We want the band gap of ZnTe (zinc blende) to be 1.115 eV, within 0.005 eV. The question is which biaxial strain in the (001) plane gives this. Calculations with WC in FLEUR MaX-R8.1 answer it. The crystal structures were relaxed beforehand with PBEsol. Only the following settings can be computed: -1, -0.5, 0, +0.5 and +1 %.

At 0 %, the first calculation gives 1.206 eV. The value is above the target. We do not yet know the direction. A second run at -1 % gives 1.215 eV. This is further from the target than before. So we go the other way, to +0.5 %. There we get 1.159 eV. We moved in the right direction but fell short. We go on to +1 %. The result is 1.113 eV. That is within the tolerance, and no further run is needed.